Which strain along [0001] under uniaxial stress brings the uniaxial stress of CrSe (wurtzite) to -0.15 GPa, within 0.05 GPa, was established by successive PET-OMat-S calculations with UPET. Calculations are available only at -2, -1, +1 and +2 %, so the search is confined to these settings.

At -2 %, the initial run yields -0.41 GPa.

Because more stretching needs more tensile stress, a result that is too low points to the side of the range where -1 % lies, and the run at that setting gave -0.18 GPa.

This is close enough to the target of -0.15 GPa, and the search ended after two runs.